The pressure is varied until the calculated density of Sn2Bi2O7 (Fd-3m) comes within 0.010 g/cm³ of 8.386 g/cm³. All runs use SevenNet-0 in SevenNet 0.13.0. The admissible settings for a run are limited to 0, 1.5, 3 and 4.5 GPa.

The first run, at 0 GPa, gives 8.234 g/cm³. At this stage the result was too low. It is known that pressure raises the density. Accordingly, the search moved to 1.5 GPa, where the calculated value was 8.313 g/cm³.

Drawing a straight line through the two latest results gives about 2.9 GPa for the target. The run is made at 3 GPa, the nearest available setting, and yields 8.390 g/cm³. This result lies within the tolerance, and the search ended.

The runs described above are listed in the following table in the order in which they were carried out.

| pressure (GPa) | density (g/cm³) |
|---|---|
| 0 | 8.234 |
| 1.5 | 8.313 |
| 3 | 8.390 |